## Searching crystals of space group P6/mmm that contain boron for a chosen density

There are 14 crystals of space group P6/mmm that contain boron to choose from, and the one wanted has a density of 3.4 g/cm³, to within 0.4 g/cm³. Its density is found by calculations with CHGNet 0.3.0 in the chgnet package, done for one candidate after another. For every candidate, the mean atomic mass is already available, as shown below.

```
candidate  mean atomic mass (u)
YB2                       36.84
ZrB2                      37.61
Y3Ni13B2                  58.41
LuCo3B2                   62.23
TaB2                      67.52
AlB2                      16.20
MnB2                      25.52
TiB2                      23.16
LuRh3B2                   84.22
HfB2                      66.70
LuB2                      65.53
LuOs3B2                  127.88
MgB2                      15.31
ScB2                      22.19
```

The choice of candidates was guided by a trend seen in earlier results for crystals of space group P6/mmm that contain boron: those with a higher mean atomic mass mostly have a higher density.

LuRh3B2 is calculated first, with a result of 10.6 g/cm³.

Since the result is above the target, a crystal with a lower mean atomic mass is chosen next. This is MnB2, whose mean atomic mass is 25.52 u, and it gives 5.6 g/cm³.

This is too high, so the next candidate has a lower mean atomic mass: MgB2, with 15.31 u. It gives 2.6 g/cm³.

A linear estimate points to a mean atomic mass of about 18.03 u. Among the remaining crystals, AlB2 is closest (16.20 u). For it, 3.2 g/cm³ is found.

With this value inside the tolerance, this crystal is the one that was looked for.